# Choosing among crystals that contain gallium by formation energy

We have 10 crystals that contain gallium. We look for one with a formation energy of -1.698 eV/atom, within 0.050 eV/atom. Each candidate is calculated separately with PBEsol, using the unnamed code. Each candidate's volume per atom is known from earlier calculations and is shown in the table.

```
candidate              volume per atom (Å³)
LaTiGa4 (P6/mmm)                      18.78
Al2Ga3N5 (R3m)                        11.02
Ga3In3Sb2As2P2 (Pmm2)                 26.34
HfZn3AlGa2 (C2/c)                     17.46
Al2GaBSb2As2 (Cm)                     22.89
Cr4AlGa (P4/nmm)                      12.14
Ti2GaN (R3m)                          12.67
InGaZnO4 (Imma)                       11.52
TiGa2Ag (P4/mmm)                      15.57
AlGaSbN (P3m1)                        17.93
```

To choose, we look at earlier results for crystals that contain gallium. There, a higher formation energy mostly goes with a larger volume per atom. The first candidate is Al2GaBSb2As2. Its formation energy comes out as -0.044 eV/atom. We are too high. A crystal with a smaller volume per atom should help. InGaZnO4 has 11.52 Å³ and gives -1.682 eV/atom. So this is the crystal we wanted. The search took two runs.